Screening crystals of four elements by effective electron mass

I look for an effective electron mass of 0.16 mₑ, within 0.02 mₑ, among 12 crystals of four elements. Each candidate is calculated separately with HSE06 in the unnamed code. From previous calculations, the candidates have the following minimum direct gaps:

```
candidate    structure  minimum direct gap (eV)
MgSnAsP            R3m                      0.4
Ba2AgSbO6         I4/m                      2.2
SiSnPb2P4          I-4                      0.8
InSb2BrO4       P4/mmm                      2.6
LaGa2Ag3O6        C2/m                      2.3
MgSn3C4N8         R-3m                      2.7
Al3AgAs2Se2      P-4m2                      2.1
ScZnCuSe3           Cm                      2.3
YBiSeO2           Cmcm                      2.8
Al5Ga3As4P4         Cm                      1.1
GaCu2BSe4          I-4                      2.1
Cd2Ge2AsP3          C2                      1.4
```

Previous results for crystals of four elements link minimum direct gap and effective electron mass. Those with a larger minimum direct gap mostly have a larger effective electron mass, and I choose on that basis.

I start with YBiSeO2. Its effective electron mass comes out at 0.56 mₑ.

The result is above the target, so the next pick has a smaller minimum direct gap. That is InSb2BrO4, with 2.6 eV, and it gives 0.26 mₑ.

That is above the target. Next is LaGa2Ag3O6, with a smaller minimum direct gap of 2.3 eV. Result: 0.40 mₑ.

The result for LaGa2Ag3O6 moved away from the target, against the rule of thumb. So the minimum direct gap is not all that counts. I continue. To bring the value down, we pick a crystal with a smaller minimum direct gap: Al3AgAs2Se2, at 2.1 eV. This gives 0.16 mₑ.

That is the crystal sought. I needed four runs to find it.